## Minimum direct gap of CdSe (zinc blende) as a function of thickness of a film with (110) faces

At which thickness of a film with (110) faces does the minimum direct gap of CdSe (zinc blende) come to 2.073 eV, within 0.020 eV? Calculations with HSE06@PBE, performed in GPAW 26.7.0, are used to answer this. The calculations were performed on structures that had been relaxed beforehand with PBE. Calculations are available only at the following settings: 6.6, 8.8, 11 and 13.2 Å.

The first run, at 6.6 Å, gives 2.201 eV.

The first run used the setting at one end of the available range, and its result was too high. Only settings on one side therefore remain, and the next run uses 8.8 Å. It gives 2.062 eV.

The result agrees with the target of 2.073 eV within the tolerance, so no further runs are needed.